This search looks for the share of Ca replaced by Mg that brings the maximum zone-centre vibration frequency of Ca4LiB3N6 (Im-3m) to 1734.8 cm⁻¹, within 6.0 cm⁻¹, using PBEsol in the unnamed code. Possible settings: 0, 25, 50, 75 and 100 % only.

A first calculation at 100 % yields 1858.2 cm⁻¹. Result too high at the extreme setting used first. Only one side is left to try, starting with 75 %: 1814.7 cm⁻¹. A straight line through the last two runs reaches the target at about 29 %. The nearest available setting is 25 %, which gives 1761.7 cm⁻¹. The last step went the right way but not far enough, so the next run is at 0 %, further on. It gives 1735.4 cm⁻¹. Close enough to 1734.8 cm⁻¹, and the search stops here.

All runs above, in order of execution:

```
share replaced (%)  max. vibration at Γ (cm⁻¹)
100                                     1858.2
75                                      1814.7
25                                      1761.7
0                                       1735.4
```